To find the pressure that brings the mean nearest-neighbour distance of GaCuO2 (R3m) to 1.9143 Å within 0.0010 Å, a series of PBE calculations was run in VASP 6.6.1. Calculations are, however, available only at 0, 1.5, 3 and 6 GPa, so the answer must be drawn from these settings alone.

Starting at 1.5 GPa, one obtains 1.9194 Å. 3 GPa is the setting taken next. The reasoning is straightforward: the value is at present too high, and pressure usually brings the atoms closer together. At 3 GPa the calculation gives 1.9140 Å. The target of 1.9143 Å is thereby met to within the tolerance, and the search stops here. Interpolation indicates that exactly 1.9143 Å lies at about 2.92 GPa.